## Finding the share of Al replaced by Ga at which Y3Al3In2N8 (Cm) reaches a given density

The target is a density of 6.08 g/cm³ for Y3Al3In2N8 (Cm), within 0.04 g/cm³, and the setting to find is the share of Al replaced by Ga. The runs used PBEsol in VASP. The available settings for runs are 0, 33.3, 66.7 and 100 %, and no others.

Run one, at 33.3 %: 6.38 g/cm³.

That is too high, and one run does not show which way to go, so the second run is at 66.7 %. It gives 6.67 g/cm³.

The last step went the wrong way, so the next run is at 0 %, on the other side. It gives 6.10 g/cm³.

That is close enough to 6.08 g/cm³, so no further runs are needed.